The target is a maximum gap near the Fermi level of 1.570 eV, within 0.100 eV. There are 10 magnesium-doped crystals to choose from. Candidates are calculated one by one, using r2SCAN+rVV10 in the unnamed plane-wave code. For each candidate, the distance to the site's neighbours has already been calculated. The values are collected below.

| candidate | crystal structure | defect | mean distance to neighbours (Å) |
|---|---|---|---|
| HgSe | P3_221 | Mg-doped, cell of 24 atoms | 2.576 |
| Sb2Te3 | R-3m | Mg-doped, cell of 35 atoms | 2.990 |
| YTaO4 | C2/c | Mg-doped, cell of 24 atoms | 2.334 |
| PbTiO3 | P4mm | Mg-doped, cell of 40 atoms | 2.026 |
| MnNiF6 | R-3 | Mg-doped, cell of 32 atoms | 1.961 |
| Ga2In6As7P | Pm | Mg-doped, cell of 32 atoms | 2.575 |
| Ga3InP4 | Amm2 | Mg-doped, cell of 32 atoms | 2.454 |
| PbSe | rock salt | Mg-doped, cell of 32 atoms | 2.877 |
| HfS2 | CdI2 type | Mg-doped, cell of 27 atoms | 2.582 |
| LiH | rock salt | Mg-doped, cell of 54 atoms | 1.963 |

The choice is guided by earlier results. In magnesium-doped crystals, the distance to the site's neighbours and the maximum gap near the Fermi level mostly move in opposite directions. A larger distance to the site's neighbours points to a smaller maximum gap near the Fermi level.

1. The first candidate is Mg-doped Ga2In6As7P. Its maximum gap near the Fermi level comes out at 0.457 eV.
2. The value is too low. The next crystal, Mg-doped YTaO4, has a smaller distance to the site's neighbours: 2.334 Å. It gives 4.495 eV.
3. A straight line through the last two results puts the target at a distance to the site's neighbours of about 2.509 Å. Among the crystals left, Mg-doped Ga3InP4 comes nearest, at 2.454 Å. It gives 1.422 eV.

In all, three runs were made. None of them gave the wanted crystal. By the rule that guided the search, its distance to the site's neighbours should be between 2.334 Å and 2.454 Å. No untried candidate has a distance to the site's neighbours in that range. The closest value, 1.422 eV, was found for Mg-doped Ga3InP4.